This section determines the biaxial strain in the (001) plane at which Pt3Sn (Cu3Au type) attains a volume per atom of 16.487 Å³, with a tolerance of 0.020 Å³. All runs use r2SCAN in the unnamed plane-wave code. The available runs are limited to -1, 0, +1 and +2 %.

The first run, at 0 %, gives 16.304 Å³.

At this stage the value is too low. Because stretching a crystal usually gives it more volume, the search moves to +2 %. The result is 16.537 Å³.

The target is enclosed by the runs at 0 % and +2 %. At +1 %, inside that range, the value is 16.423 Å³.

The results for +1 % and +2 % enclose the target of 16.487 Å³. These two settings are adjacent among those available. Neither is close enough to the target. The better of the pair is +2 %, at 16.537 Å³. A straight line through both results crosses the target at roughly +1.6 %.